## Control of the volume per atom of Mo (bcc) by share of Mo replaced by V

The question was at which share of Mo replaced by V the volume per atom of Mo (bcc) comes to 15.6 Å³, within 0.1 Å³. We answered it with rSCAN calculations in VASP 6.6.1. Calculations are available only at 0, 25, 50, 75 and 100 %.

The first run, at 100 %, gave 13.2 Å³. Starting at the limit of the range, the first run gave too low a value. The remaining settings all lie on one side of it. Of these, 50 % comes next. Its run gives 14.3 Å³.

The last step went the right way but not far enough, so the next run was at 25 %, further on. It gave 15.0 Å³. Drawing a straight line through the last two results gives about 4 % for the target. The closest setting available, 0 %, gave 15.6 Å³. This lies within the tolerance of the target value. No further runs are needed.